This part records a search among 17 crystals of space group I-4m2 for a minimum direct gap of 1.9 eV, within 0.1 eV. Each candidate was calculated on its own with PBE in CP2K. The table below lists the formation energy of each candidate, taken from earlier calculations.

```
candidate,formation energy (eV/atom)
NbSi2BiO8,-2.2176
Si6GeC7,-0.1695
Si6PbC7,0.0731
Al2GaAsP2,-0.5268
LaLuV2O8,-2.9768
LaV2BiO8,-2.4434
YTaGe2O8,-2.3191
La3Ge2N3O4,-1.6893
Si6SnC7,-0.0454
LaV2InO8,-2.4302
MgCd2S3,-0.8931
LuNbSi2O8,-2.8268
ZrSi6C7,-0.1550
Zn3Se2S,-0.7589
LaNbSi2O8,-2.6942
NbBiO4,-1.9412
ZrHfSi2S8,-1.0209
```

Among crystals of space group I-4m2, the earlier calculations mostly pair a higher formation energy with a smaller minimum direct gap. I applied this rule only to crystals of space group I-4m2 when choosing the next candidate.

I calculated MgCd2S3 first. The result was 1.5 eV. Since the result was too low, the next candidate needed a lower formation energy. I chose La3Ge2N3O4, with −1.6893 eV/atom, and got 0.8 eV. The result for La3Ge2N3O4 moved away from the target, against the rule of thumb, so the formation energy is not all that counts here. I carried on with the search regardless. Since the result was too low, the next candidate needed a lower formation energy. I chose LuNbSi2O8, with −2.8268 eV/atom, and got 2.7 eV. A straight line through the last two results puts the target at a formation energy of about −2.3479 eV/atom. Of the candidates left, YTaGe2O8 comes nearest with −2.3191 eV/atom, and it gave 3.4 eV. YTaGe2O8 did not follow the rule of thumb: its result moved away from the target. So the formation energy is only part of the picture, and the search continued. To bring the value down, I turned to a crystal with a higher formation energy. That was NbBiO4, at −1.9412 eV/atom, which gave 1.9 eV. This crystal is the one I was looking for, so the search ends here.